Finding the biaxial strain in the (001) plane that gives K4ZnP2 (C222_1) a target minimum direct gap

Target: a minimum direct gap of 1.31 eV for K4ZnP2 (C222_1), to within 0.01 eV, by varying the biaxial strain in the (001) plane. Calculations were done with TPSS in VASP 6.6.1. Before the calculations, the structures were relaxed using r2SCAN. Only 0, +1.5, +3 and +4.5 % can be used as settings for the runs.

A first calculation at 0 % yields 1.37 eV. Starting from an extreme setting gave a value above the target. That leaves only the settings on one side, and +3 % comes next, at 1.23 eV. Drawing a straight line through the last two results suggests about +1.3 %. The nearest setting we can use is +1.5 %, giving 1.31 eV. That is within the tolerance of the target, so the search stops here.